# A search among crystals that contain scandium for a given formation energy

Goal: find, among 11 crystals that contain scandium, a crystal whose formation energy is within 0.08 eV/atom of -2.54 eV/atom. The formation energy of each candidate is calculated separately with PBEsol in Quantum ESPRESSO 7.5.

The candidates and their volumes per atom, as obtained in earlier calculations, are as follows.

```
candidate            volume per atom (Å³)
ScNi (CsCl type)                    15.18
ScAgO2 (R-3m)                       13.48
ScAg (CsCl type)                    19.32
Y2ScN3 (Immm)                       13.28
ScIn3O6 (P-3m1)                     13.04
ScGaO3 (R3m)                        11.51
Sc3BiO6 (R3)                        12.45
YSc4InN6 (Pm)                       11.91
ScInPd2 (Heusler)                   16.97
Y6Sc4GaInN12 (C2/m)                 12.90
Ca2ScBiO6 (P4/mmm)                  13.66
```

For crystals that contain scandium, earlier results indicate that the formation energy is mostly higher where the volume per atom is larger. The choice of candidates follows this trend.

The first candidate is YSc4InN6, with a formation energy of -1.65 eV/atom. To bring the value down, ScGaO3 is chosen for its smaller volume per atom of 11.51 Å³. It yields -2.54 eV/atom. This is the crystal the search was looking for.